The task is to find which of 12 crystals of space group P4mm that contain sulfur has a volume per atom of 30.9 Å³, within 0.4 Å³. The volume per atom is calculated for one candidate at a time with SevenNet-l3i5 in SevenNet.

As a guide, the mean atomic mass of each candidate is tabulated below.

```
candidate    mean atomic mass (u)
Sr2Li2SeSF2                    42
VSi2BiS2                       63
VAlSi2S2                       33
LaCeTa2S2                     118
BaTiS3                         56
Ba2TiSnS6                      63
Sr2Au2SeSF2                    90
Pb4TeSe2S                     143
TiPbSO2                        64
BaSnS3                         70
Ba3ZrTi2S9                     59
Na2Mg2CS                       23
```

In earlier work on crystals of space group P4mm that contain sulfur, crystals with a higher mean atomic mass have mostly shown a larger volume per atom. The next candidate is chosen with this in mind. The first calculation, for Sr2Au2SeSF2, yielded 19.8 Å³. Too low. Following the rule of thumb, Pb4TeSe2S was chosen next for its higher mean atomic mass of 143 u, and it gave 31.1 Å³. This identifies the crystal in question, and no further candidates were examined.